Biaxial strain in the (0001) plane as a control parameter for the volume per atom of Hf5Ga3 (P6_3/mcm)

Calculations with SevenNet-0 in SevenNet are used to locate the biaxial strain in the (0001) plane at which Hf5Ga3 (P6_3/mcm) has a volume per atom of 19.908 Å³, within 0.004 Å³. Calculations are available only at -0.8, 0, +0.8 and +1.6 %.

The initial run is made at 0 % and gives 19.842 Å³. It is known that stretching a crystal usually gives it more volume. Given a result that is too low, the search continued with +0.8 %, which gave 19.900 Å³. The direction was right, but the step fell short, so the search proceeds to +1.6 %. The result is 19.920 Å³. The search ends without a suitable setting. The target 19.908 Å³ lies between the results for the neighbouring settings +0.8 % and +1.6 %, but neither falls within the tolerance. The closest is +0.8 %, with 19.900 Å³, and a straight line between the two results reaches the target at about +1.12 %.